## Screening crystals that contain nitrogen by density

This search runs through 12 crystals that contain nitrogen, one calculation at a time, until one has a density of 3.045 g/cm³, within 0.200 g/cm³. All calculations use MACE-MPA-0+D3(BJ) in MACE 0.3.16.

The mean atomic mass needs no new calculation, since it is known for every candidate. Here it is.

| candidate | mean atomic mass (u) |
|---|---|
| Na2NbNO6 (R32) | 24.89 |
| Ti3AlN (Pm-3m) | 36.92 |
| H4CSN2 (Pmc2_1) | 9.51 |
| GaBN2 (Pmm2) | 27.14 |
| Ga2In8As8PN (C2) | 85.12 |
| In2PN (P-4m2) | 68.66 |
| YAlIn2N4 (I4/mmm) | 50.19 |
| GaIn5N6 (P3m1) | 60.66 |
| Hf2N2O (Cm) | 80.20 |
| AlGa5N6 (R3) | 38.30 |
| Al2GaN3 (Imm2) | 27.62 |
| LaZrNO2 (I2_12_12_1) | 55.23 |

Earlier results for crystals that contain nitrogen show that those with a higher mean atomic mass mostly have a higher density as well. This trend guides the choice among the candidates.

For GaBN2, tried first, the density is 3.726 g/cm³. The last result lies above the target, which calls for a lower mean atomic mass. The candidate Na2NbNO6, at 24.89 u, yields 3.028 g/cm³. This result is within the tolerance, and so this crystal is the answer to the search.